# Finding the biaxial strain in the (001) plane that gives ZrHfO4 (P-4m2) the desired volume per atom

Calculations with PBE in VASP were used to determine at which biaxial strain in the (001) plane the volume per atom of ZrHfO4 (P-4m2) comes to 11.286 Å³, within 0.040 Å³. Runs are available at -1, 0, +1 and +2 % and at no other settings, which means the setting in question can only be one of these.

At +1 %, the first value obtained is 11.568 Å³.

It is known that stretching a crystal usually gives it more volume. With the current value too high, this pointed the search toward -1 %, and the run there gave 11.208 Å³.

With the target enclosed by the runs at -1 % and +1 %, the calculation is repeated at 0 %, in between, yielding 11.384 Å³.

Although 11.286 Å³ falls between the results of the adjacent settings -1 % and 0 %, neither lies within the tolerance, so the search ends without a match. The best available setting is -1 %, giving 11.208 Å³, and interpolating linearly between the two results gives about -0.6 %.